## Screening of crystals of space group Cm by mean nearest-neighbour distance

A crystal with a mean nearest-neighbour distance of 2.1304 Å, to within 0.0300 Å, is to be found among 12 crystals of space group Cm. Each candidate is calculated in turn with r2SCAN in GPAW.

The candidates are listed below together with their known mean atomic mass.

| candidate | mean atomic mass (u) |
|---|---|
| Si3Ge | 39.22 |
| Ge2SnTe2Se | 99.69 |
| HfTiTa2Si8 | 67.74 |
| Ba3SrCu4O8 | 55.11 |
| Al8As7P | 48.21 |
| ScAlIn2N4 | 44.70 |
| CaMgMn3O8 | 27.48 |
| Si5Ge4SnC2 | 47.81 |
| Ti2Al3Cu | 40.04 |
| W2GeSn3 | 132.74 |
| WSiGe | 94.85 |
| Sc2HfGeO7 | 41.18 |

In the earlier results for crystals of space group Cm, the mean nearest-neighbour distance was mostly larger for crystals whose mean atomic mass is higher. This trend guided the order in which candidates were examined.

Sc2HfGeO7 is calculated first. A mean nearest-neighbour distance of 1.8811 Å is obtained. Since the value is too low, a candidate with a higher mean atomic mass is chosen. HfTiTa2Si8 (67.74 u) gives 2.5132 Å. A straight line through the last two results puts the target at a mean atomic mass of about 51.66 u. Of the remaining candidates, Al8As7P comes closest with 48.21 u, and it gives 2.4386 Å. Since the value is too high, a candidate with a lower mean atomic mass is chosen. ScAlIn2N4 (44.70 u) gives 2.0099 Å. A crystal with a higher mean atomic mass is required, as the last value is too low. Si5Ge4SnC2, whose mean atomic mass is 47.81 u, yields 2.1353 Å. The target of 2.1304 Å is matched within the tolerance by this crystal, and the search was closed after five runs.